Which of 14 crystals of two elements has a mean nearest-neighbour distance of 2.70 Å, within 0.04 Å? To find out, we calculate the mean nearest-neighbour distance of one candidate after another with PBEsol in GPAW.

The mean atomic mass of each candidate is already known and is listed in the following table.

| candidate | structure | mean atomic mass (u) |
|---|---|---|
| Al4W | Cm | 58 |
| W3Mo5 | C2/m | 129 |
| FeNi | Pmma | 57 |
| ZrN | P6_3/mmc | 53 |
| As2O3 | Pccn | 40 |
| HfIn | CsCl type | 147 |
| V3Te4 | C2/m | 95 |
| Zn3As2 | Pn-3m | 69 |
| SiC3 | R3m | 16 |
| Mn5C2 | C2/c | 43 |
| NaS | zinc blende | 28 |
| GaSb | Cmcm | 96 |
| VAl3 | I4/mmm | 33 |
| TiCd2 | P6_3/mmc | 91 |

The choice of candidates is guided by earlier results for crystals of two elements, in which a higher mean atomic mass mostly came with a larger mean nearest-neighbour distance.

Starting with SiC3, we obtain a mean nearest-neighbour distance of 1.64 Å. The result lies below the target. We therefore move to a higher mean atomic mass and calculate W3Mo5 (129 u), which yields 2.71 Å. The search is complete after two runs, with this crystal as the result.